Of 10 crystals that contain gallium, we looked for one with an effective hole mass of 0.30 mₑ to within 0.02 mₑ, calculating the effective hole mass with r2SCAN in VASP 6.6.1 for one candidate at a time.

From earlier calculations, the candidates had the following values of minimum direct gap:

\begin{tabular}{lr}
\hline
candidate & minimum direct gap (eV) \\
\hline
Al2GaIn2Sb5 (Cm) & 0.75 \\
Ga2In2AsP3 (Pm) & 0.65 \\
Ga7As3P4 (R3m) & 1.36 \\
ScAl3Ga2N6 (C2/m) & 3.52 \\
GaCdSbSe (R3m) & 0.56 \\
Sc2GaInS6 (R3) & 2.04 \\
Ga6SbAs5 (P31m) & 0.55 \\
AlGa2SbAs2 (Imm2) & 0.84 \\
Al3Ga2In3P8 (Cm) & 1.78 \\
GaB2SbAs2 (I-4m2) & 0.38 \\
\hline
\end{tabular}

Earlier results for crystals that contain gallium showed that those with a larger minimum direct gap mostly had a larger effective hole mass, and this guided the choice.

For the first candidate, Ga6SbAs5, the effective hole mass came out as 0.12 mₑ.

The result was below the target, so Al3Ga2In3P8 came next, at a larger minimum direct gap of 1.78 eV. It gave 0.29 mₑ.

This crystal was the one sought, which ended the search.